At which biaxial strain in the (001) plane the minimum direct gap of ZnHgI4 (P-4m2) comes to 1.59 eV, within 0.01 eV, is settled here by calculations with PBE+D3(BJ) in GPAW. Only the settings -2.4, -1.2, 0, +1.2 and +2.4 % were available for the runs.

Starting at -2.4 %, the calculation gives 1.62 eV. A value that is too high at an end of the range leaves just one direction to go. So the search moves to 0 %. This run gives 1.59 eV. The tolerance is satisfied at this point, which concludes the search.